Calculations with PBEsol in Quantum ESPRESSO locate the biaxial strain in the (100) plane that brings the mean nearest-neighbour distance of Zn3Se2S (Cmc2_1) to 2.336 Å, within 0.002 Å. Values exist only at -4.5, -3, -1.5 and 0 %, with no intermediate settings.

Run one, at 0 %, gives 2.360 Å. It is known that stretching a crystal usually moves its atoms apart. As the value obtained so far is too high, −3 % is chosen next and yields 2.335 Å. The result matches the target of 2.336 Å within the tolerance, so the search ends after two runs.